### Mean nearest-neighbour distance among crystals that contain silicon

The search looks among 10 crystals that contain silicon for one with a mean nearest-neighbour distance of 2.370 Å ± 0.030 Å. Candidates are calculated one by one with r2SCAN+D3(BJ) in the unnamed code. The following table gives the known mean atomic mass of every candidate.

| candidate | structure | mean atomic mass (u) |
|---|---|---|
| ZnAg2SiS4 | Pmn2_1 | 54.68 |
| SiH22C16Br6N2F2 | P-1 | 16.08 |
| Y2Si2O7 | C2/m | 31.45 |
| Ga2SiGeO7 | Cm | 32.01 |
| Si3GeO8 | P3m1 | 23.74 |
| ZnSiSe3 | R-3 | 66.08 |
| SiSe2 | I-42d | 62.01 |
| Mg2TiSiO6 | R3 | 22.06 |
| MoSiC2 | P6_3mc | 37.01 |
| Zn2SiGeSb4 | I-4 | 89.81 |

Earlier results show a trend for crystals that contain silicon. Those whose mean atomic mass is higher mostly have a larger mean nearest-neighbour distance, and this guides the selection.

First, Zn2SiGeSb4 is calculated. Its mean nearest-neighbour distance is 2.600 Å. Since the value is above the target, the next candidate has a lower mean atomic mass: ZnSiSe3 at 66.08 u, giving 2.386 Å. This crystal meets the target of 2.370 Å, and the search stops here.